# Search over pressure for a target lattice parameter c in MgZn4O5 (R3m)

For MgZn4O5 (R3m), the goal is a lattice parameter c of 39.276 Å within 0.080 Å, and the pressure that gives it is sought through MACE-MPA-0+D3(BJ) calculations in MACE. Runs are possible at 0, 5, 10 and 20 GPa only, so the answer has to be one of these settings.

Starting at 0 GPa, the calculation gives 39.746 Å. It is known that pressure usually shortens the lattice parameters. With the current value too high, this points to 10 GPa, and the result there is 38.857 Å. From a linear estimate through the last two runs, the target lies near 5.3 GPa, so the next run is at 5 GPa, the closest setting available. It gives 39.276 Å. With this value inside the tolerance, the search stops after three runs.

The table that follows gives every run in the sequence in which it was carried out.

| pressure (GPa) | c (Å) |
|---|---|
| 0 | 39.746 |
| 10 | 38.857 |
| 5 | 39.276 |